The question is which biaxial strain in the (0001) plane brings the quasiparticle mass enhancement of Co5Cu3 (R-3m) to 2.588, within 0.009. It is answered with PBEsol+DMFT in w2dynamics. Before these calculations, all structures had been relaxed with PBEsol. DMFT describes the paramagnet at 600 K. Values are available at 0, +0.75, +1.5 and +2.25 %. Other settings have no entries.

Run 1 is at +1.5 %. The result is 2.706. This is too high. One run does not show which way to go, so a second run is made at +0.75 %. It gives 2.654. The last two runs give a linear estimate of about -0.20 %. The next run is at 0 %, the nearest available setting. It gives 2.591. That is within the tolerance. In total the search took three runs.

All runs from this search are listed below in the order they were made.

| strain (%) | mass enhancement |
|---|---|
| 1.5 | 2.706 |
| 0.75 | 2.654 |
| 0 | 2.591 |